Uniaxial stress of RuGe (CsCl type) as a function of strain along [001] under uniaxial stress

Task: find the strain along [001] under uniaxial stress at which RuGe (CsCl type) has a uniaxial stress of -8.465 GPa, give or take 0.800 GPa. Each run uses PBE in CP2K 2026.2. We can only run the calculations at -2.4, -1.2, +1.2 and +2.4 %.

We start at +2.4 %. The result is 7.263 GPa.

The current value is too high. It is known that more stretching needs more tensile stress. This points towards +1.2 %, which gives 3.778 GPa.

A linear estimate from the last two points puts the target near -3.0 %. We run at -2.4 %, the closest setting on offer, and get -8.270 GPa.

This is within the tolerance, so the search ends.

For reference, the runs are set out below in the order in which they were done.

```
strain (%)  uniaxial stress (GPa)
2.4                         7.263
1.2                         3.778
-2.4                       -8.270
```